For In2TeSe (single layer), the band gap depends on the share of Se replaced by S. The aim is to find the setting that gives 0.886 eV within a tolerance of 0.020 eV, and PBEsol calculations in Quantum ESPRESSO are used for this. It is assumed that runs are possible at 0, 25, 50, 75 and 100 % and at no other settings.

A first run is made at 0 %, and a value of 1.122 eV is obtained. The value from the first run, made at a limiting setting, is too high. The search is thus confined to one side, and 50 % is tried next, giving 0.957 eV. From a linear estimate based on the last two results, the target should be reached near 72 %. The run is therefore made at 75 %, the closest setting available, and 0.884 eV is obtained. The required value, 0.886 eV, is reproduced within the tolerance, and the search is concluded.